## Matching a target maximum zone-centre phonon frequency without LO shift in MgO (rock salt) by varying the biaxial strain in the (001) plane

The question here is at which biaxial strain in the (001) plane the maximum zone-centre phonon frequency without LO shift of MgO (rock salt) reaches 437.89 cm⁻¹, within 3.00 cm⁻¹. We answer it with PBEsol calculations in VASP 6.6.1. We were able to run the calculations at 0, +1, +2 and +3 %, and at no other settings.

A first calculation at +3 % gives a value of 457.14 cm⁻¹. Since the value from the first run is too high and that run already used the end of the range, every remaining candidate lies on one side. The next candidate, +2 %, gives 437.30 cm⁻¹. This lies within the tolerance, which completes the search.